**Finding the pressure that gives Ca2ClF3 (R3m) a target density**

The task is to find the pressure at which Ca2ClF3 (R3m) has a density of 3.03 g/cm³, within 0.01 g/cm³. Calculations with PET-MAD-S 1.6 in UPET provide the answer. You can run the calculation only at 0, 2, 4 and 6 GPa.

Run one uses 0 GPa and returns 2.85 g/cm³.

The current value is too low. From physics we know that pressure raises the density, so 2 GPa is the sensible next choice. It yields 2.95 g/cm³.

From a linear estimate, the target lies at about 3.6 GPa. You run the nearest setting, 4 GPa, which gives 3.03 g/cm³.

With this result the search is complete.